At which biaxial strain in the (0001) plane does the volume per atom of TiSnSe4 (P3m1) come to 23.93 Å³, within 0.05 Å³? Calculations with PET-MAD-S 1.6+D3(BJ) in UPET answer this. Runs are available only at the following settings: -1, 0, +1 and +2 %.

The search starts at 0 %, which gives 24.26 Å³.

At this point the value is too high. We know that stretching a crystal usually gives it more volume. Following that, the next choice is -1 %, and the result is 23.91 Å³.

That falls within the tolerance, which completes the search in two runs.

By interpolation between the runs, 23.93 Å³ exactly corresponds to about -0.94 %.